### Finding the share of Si replaced by Pb that gives Si6GeSn (P-42m) a target density of states near the Fermi level

At which share of Si replaced by Pb does the density of states near the Fermi level of Si6GeSn (P-42m) reach 0.244 states/eV per atom, within 0.009 states/eV per atom? Calculations with WC in PySCF answer this. The geometries come from an earlier relaxation with r2SCAN. Calculations are available only at the following settings: 16.7, 50, 83.3 and 100 %.

We start at 50 % and obtain 0.178 states/eV per atom. This is too low, and one run does not show which way to go. A second run at 83.3 % gives 0.250 states/eV per atom. This lies within the tolerance of the target, so the search ends after two runs.